## The Young's modulus of crystals of space group Cmmm compared with a target value

The task is to find, among 8 crystals of space group Cmmm, one with a Young's modulus of 258.86 GPa, to within 6.00 GPa. Each candidate is calculated separately with rigid-ion Morse in LAMMPS 22 Jul 2025. Earlier calculations give the mean nearest-neighbour distance for every candidate, as listed below.

| candidate | mean nearest-neighbour distance (Å) |
|---|---|
| Ba3ZrSn2O9 | 2.2340 |
| Si3GeO8 | 1.8272 |
| Sr3ZrSn2O9 | 2.2026 |
| Ba2SrSn3O9 | 2.2186 |
| SrCaZr2O6 | 2.1854 |
| ZrGe3O8 | 1.9063 |
| SiGeO4 | 1.8345 |
| Zr2Sn3O10 | 2.0558 |

Earlier data on crystals of space group Cmmm show a tendency that helps here. Those with a larger mean nearest-neighbour distance mostly have a lower Young's modulus, and the next candidate is chosen accordingly. For ZrGe3O8, the first candidate, the calculated Young's modulus is 381.90 GPa. That is too high, so the next candidate has a larger mean nearest-neighbour distance: Ba2SrSn3O9, with 2.2186 Å. It gives 229.66 GPa. A linear estimate from the last two results places the target near a mean nearest-neighbour distance of 2.1587 Å. The closest remaining candidate is SrCaZr2O6, at 2.1854 Å. It gives 247.95 GPa. Since the result lies below the target, we turn to a crystal with a smaller mean nearest-neighbour distance. This is Zr2Sn3O10, at 2.0558 Å, and it gives 297.99 GPa. No crystal was found. Taken together, the computed values and the search rule indicate that the wanted mean nearest-neighbour distance lies between 2.0558 Å and 2.1854 Å. None of the candidates not yet computed falls there. Of the crystals computed, SrCaZr2O6 came closest, with 247.95 GPa.